## The strain along the line at right angles to a shortest lattice vector under uniaxial stress at which Cr2Cl3F3 (single layer) reaches a target band gap

At which strain along the line at right angles to a shortest lattice vector under uniaxial stress does the band gap of Cr2Cl3F3 (single layer) reach 1.392 eV, within 0.007 eV? PBEsol calculations in VASP 6.6.1 answer this. The set of possible settings consists of 0, +0.8, +1.6 and +2.4 % and nothing in between.

We start at +0.8 % and obtain 1.441 eV.

The result lies above the target. To find the direction, we run at 0 %, which yields 1.476 eV.

The linear estimate from the last two runs points to about +1.92 %. We run at +1.6 %, the closest available setting, and obtain 1.407 eV.

Still short of the target, we step further to +2.4 %, which returns 1.373 eV.

Between the neighbouring settings +1.6 % and +2.4 % the result passes the target 1.392 eV, but neither run lands within the tolerance. Of the two, +1.6 % gives the closer value, 1.407 eV. Interpolating linearly, we place the target at roughly +1.95 %.